**Biaxial strain in the (010) plane and the minimum direct gap of Si3Ge3N8 (Pm)**

For Si3Ge3N8 (Pm), the question is which biaxial strain in the (010) plane gives a minimum direct gap of 3.051 eV within 0.050 eV. Each run is a PBEsol calculation in GPAW 26.7.0. The entries for this crystal cover -2, -1, 0, +1 and +2 % and no other settings.

The first run, at 0 %, gives 3.373 eV. Above target, direction unknown: a run at -1 % gives 3.564 eV. A linear estimate through the last two points gives about +1.7 %, so the next run is at +2 %. It yields 2.877 eV. The last two results, joined by a straight line, point to about +1.2 %. At +1 %, the nearest setting, the result is 3.146 eV. Neither +1 % nor +2 %, two neighbouring settings, gives a result within the tolerance, although the target of 3.051 eV lies between them. Setting +1 % is closer, with 3.146 eV. The target would be reached at about +1.4 % on a straight line between the two.

In the following table, the runs are listed in the order in which they were carried out.

```
strain (%)  minimum direct gap (eV)
0                             3.373
-1                            3.564
2                             2.877
1                             3.146
```